At which biaxial strain in the (001) plane does the maximum zone-centre phonon frequency without LO shift of WO3 (P4/nmm) reach 1055.3 cm⁻¹, within 7.0 cm⁻¹? This is determined by calculations with PBE in VASP. No settings other than -1.2, 0, +1.2 and +2.4 % were considered in the calculations.

At 0 %, the first run yields 1010.8 cm⁻¹. As the value is too low and a single run gives no direction, a further run at -1.2 % is required. It gives 1051.5 cm⁻¹. This value lies within the tolerance, so the search was concluded after two runs.